Films that contain yttrium with a target ionisation energy: a computational search

We search 9 films that contain yttrium for an ionisation energy of 3.78 eV, allowing a tolerance of 0.10 eV. Each candidate is treated individually with the unnamed plane-wave code at the r2SCAN+rVV10 level. Earlier calculations provide the mean nearest-neighbour distance for every candidate, as summarised in the following table.

```
candidate        crystal structure    film  mean nearest-neighbour distance (Å)
YTaO4(110)                    C2/c   4.7 Å                               1.9328
Y2Si2O7(110)                  C2/m  16.1 Å                               1.7332
Ba2YNbO6(110)                Fm-3m  12.0 Å                               2.1521
LaY4N5(11-20)                 R-3m   7.0 Å                               2.2354
LaY3O6(11-20)                 P3m1   5.6 Å                               2.1927
YPtSb(110)            half-Heusler   4.6 Å                               2.6778
YSc2In2N5(010)                Imm2   6.9 Å                               2.2686
YPO4(110)                 I4_1/amd  12.2 Å                               1.6651
Y2ScGaN4(11-20)                R3m   4.9 Å                               2.0996
```

Earlier results for films that contain yttrium show that those with a larger mean nearest-neighbour distance mostly have a lower ionisation energy. This tendency guides the choice of candidates.

For the first candidate, Y2ScGaN4(11-20), the calculation yields 3.41 eV. With the result too low, Y2Si2O7(110) is selected for its smaller mean nearest-neighbour distance (1.7332 Å). Its calculated value is 6.56 eV. The value lies above the target. The next candidate, YTaO4(110), has a larger mean nearest-neighbour distance of 1.9328 Å and gives 6.50 eV. After three runs, no crystal satisfying the criterion was identified. The closest result is 3.41 eV for Y2ScGaN4(11-20). According to the guiding rule and the data collected, the sought crystal should exhibit a mean nearest-neighbour distance between 1.9328 Å and 2.0996 Å, and none of the candidates not yet examined lies there.